**Setting the lattice parameter c of TaN (WC type) through the share of Ta replaced by V**

For TaN (WC type), the aim is to find the share of Ta replaced by V at which the lattice parameter c becomes 2.874 Å, within 0.010 Å. This was done with PET-MAD-S 1.6, using UPET. I should say that runs are possible at 0, 33.3, 66.7 and 100 % and at nothing in between.

At 66.7 %, the first calculation gave 2.727 Å.

That is too low, and from one run alone it isn't clear which way to go, so the second run was at 100 %. It gave 2.640 Å.

A linear estimate from the last two runs gives about 10 %. The next run was therefore at 0 %, the nearest available setting, with a result of 2.869 Å.

This result is close enough to 2.874 Å, so no further runs are needed. The search took three runs in total.

Here are all the runs described above, in the order I made them.

```
share replaced (%)  c (Å)
66.7                2.727
100                 2.640
0                   2.869
```